Our question: among 14 crystals of three elements, which one has a minimum direct gap of 0.555 eV, to within 0.080 eV? Each candidate is calculated separately with r2SCAN in VASP.

Earlier calculations give the formation energy for every candidate, as shown in the following table.

```
candidate	structure	formation energy (eV/atom)
AlIn7As8	Pmm2	-0.414
CsAuSe	Cmcm	-0.899
Cs2SnAs2	Ibam	-0.590
SnPb5Se6	C2/m	-0.634
ZrSi2C3	P3m1	-0.147
Al4GaSb5	R3m	-0.250
Sc3Ga5N8	P3m1	-1.070
Lu2MgO4	I4/mmm	-3.350
AlGa2Sb3	Cm	-0.236
HgGeS	P3m1	-0.136
K2NiCl4	P4/mmm	-1.617
HfSn3O8	P-42m	-2.263
AlIn4Sb5	Cm	-0.241
AlGaS2	I4/mcm	-0.833
```

Earlier results tell us something helpful about crystals of three elements: those with a higher formation energy mostly have a smaller minimum direct gap. We let this guide the search. To begin, we take HfSn3O8, which gives 2.462 eV. We are above the target, so we go to SnPb5Se6, whose formation energy of −0.634 eV/atom is higher. This gives 0.401 eV. From a linear estimate through the last two points, the target lay near a formation energy of −0.756 eV/atom. The nearest candidate left was AlGaS2, with −0.833 eV/atom. Its result was 0.520 eV. After three runs, we have our answer: AlGaS2, with 0.520 eV, meets the target of 0.555 eV.